PtRh5B6 (R32): finding the biaxial strain in the (0001) plane that gives the wanted strain normal to the plane

Here we look for a biaxial strain in the (0001) plane that brings the strain normal to the plane of PtRh5B6 (R32) to −0.806 %. The tolerance is 0.200 %. The runs use PBEsol in VASP 6.6.1. The calculations can be done at -1, -0.5, +0.5 and +1 %. No other settings are available.

At −1 %, the first run gives 1.631 %. The last value was too high. Since a crystal that is stretched in a plane usually gets thinner across it, the right move is toward −0.5 %. The result there is 0.793 %.

Using a straight line through the last two runs, we expect the target near +0.45 %. The closest setting is +0.5 %, and it gives −0.772 %. Good, that is within the tolerance. No more runs are needed.